**Search among crystals that contain rubidium for a set refractive index**

There are 16 crystals that contain rubidium. We need one with a refractive index of 1.68 within 0.03. Each candidate is run separately with PBEsol in VASP.

From earlier calculations, the minimum direct gap of every candidate is known. It is listed below.

| candidate | structure | minimum direct gap (eV) |
|---|---|---|
| RbYS2 | R-3m | 2.8 |
| CsRbNaYCl6 | F-43m | 5.1 |
| RbClO3 | P2_1/m | 5.5 |
| CsRbICl | P4mm | 4.1 |
| RbHf2GaO6 | P4/mmm | 1.8 |
| Rb2PdC2 | P-3m1 | 1.5 |
| Rb2PdBr4 | P4/mmm | 1.3 |
| RbKS | P4/nmm | 2.2 |
| Rb2AgSbCl6 | Fm-3m | 2.3 |
| CsRbSnCl6 | F-43m | 2.5 |
| RbBr | P6_3/mmc | 4.1 |
| RbPF6 | R-3 | 7.2 |
| RbHf2AlO6 | P4/mmm | 2.5 |
| RbAlO2 | Fd-3m | 3.4 |
| Rb2NaTi2AgO6 | C2 | 2.4 |
| RbCdF3 | cubic perovskite | 4.6 |

Guide for the choice: among crystals that contain rubidium, a larger minimum direct gap has mostly come with a lower refractive index in earlier results.

We start with RbHf2AlO6. Result: 2.01.

The result is above target. We move to a larger minimum direct gap and pick CsRbICl (4.1 eV). Result: 1.61.

Too low, so we look for a smaller minimum direct gap. RbAlO2 has 3.4 eV. It gives 1.69.

This is the crystal that was looked for. The search ends after three runs.